Which biaxial strain in the (0001) plane gives ZrHf2Te3Se3 (P3m1) a mean nearest-neighbour distance of 2.732 Å? A deviation of up to 0.001 Å is accepted. The mean nearest-neighbour distance is calculated with PBE+D3(BJ) in VASP 6.6.1. The choice of setting is limited to -1, -0.5, 0, +0.5 and +1 %.

The first setting tried is 0 %. It yields 2.738 Å.

The value so far is too high. Since stretching a crystal usually moves its atoms apart, the next setting is -1 %. It gives 2.732 Å.

Close enough to the target of 2.732 Å. The search ends after two runs.